We want to find which of 8 crystals of space group P3m1 that contain carbon has a formation energy of 0.608 eV/atom, within 0.050 eV/atom. We calculate the formation energy for one candidate at a time with PBEsol in GPAW.

From earlier calculations, I already know the volume per atom of every candidate:

| candidate | volume per atom (Å³) |
|---|---|
| NbSi2SnC2 | 14.653 |
| TiTa2Nb5C4 | 13.601 |
| Sn3C | 22.935 |
| Nb4WCN4 | 10.585 |
| TiWC2 | 11.955 |
| Ge2SnPb5C4 | 21.202 |
| Si4PbC5 | 11.739 |
| HfNb5Ge3C3 | 16.901 |

To choose the next candidate, I rely on earlier results for crystals of space group P3m1 that contain carbon: those with a larger volume per atom mostly have a higher formation energy. For the first candidate, Nb4WCN4, we obtain −0.991 eV/atom. The value falls short of the target. We therefore try Ge2SnPb5C4, which has a larger volume per atom of 21.202 Å³, and obtain 1.018 eV/atom. With the result above the target, we turn to a smaller volume per atom. The candidate HfNb5Ge3C3 has a volume per atom of 16.901 Å³ and gives 0.169 eV/atom. For the target of 0.608 eV/atom, the rule and the results so far narrow the volume per atom to the range between 16.901 Å³ and 21.202 Å³. None of the remaining candidates lies in that range, so the search finds no crystal. Ge2SnPb5C4's value of 1.018 eV/atom is the closest I obtain.